Which of 8 crystals that contain aluminium has an effective hole mass of 0.707 mₑ, within 0.060 mₑ? I calculate the effective hole mass one candidate at a time with PBEsol in ABINIT 10.8.3. Structures had been relaxed with PBE prior to these runs. The table below lists the minimum direct gap of every candidate, taken from earlier calculations.

```
candidate  structure  minimum direct gap (eV)
ScAl2BiO6         R3                     2.83
AlGaInP3        P3m1                     0.90
Al5As2P3         R3m                     2.05
YAlO3           P3m1                     2.81
Al3AsP2         P3m1                     2.25
YAlN2            R3m                     2.35
Al4C3           R-3m                     1.93
Al2SbAs          R3m                     0.34
```

For crystals that contain aluminium, earlier results show minimum direct gap and effective hole mass mostly rising together: a larger minimum direct gap usually means a larger effective hole mass. I pick candidates accordingly. The search begins with YAlN2, with an effective hole mass of 2.305 mₑ. The result is above the target. Next is Al2SbAs, whose minimum direct gap is smaller at 0.34 eV. It gives 0.170 mₑ. A linear estimate places the target at about 0.85 eV in minimum direct gap. Among the remaining crystals, AlGaInP3 (0.90 eV) is nearest. Its result is 0.228 mₑ. Below the target, so the next candidate should have a larger minimum direct gap. Al4C3, at 1.93 eV, gives 0.710 mₑ. That puts it within the tolerance of the target, so this is the crystal sought, found after four runs.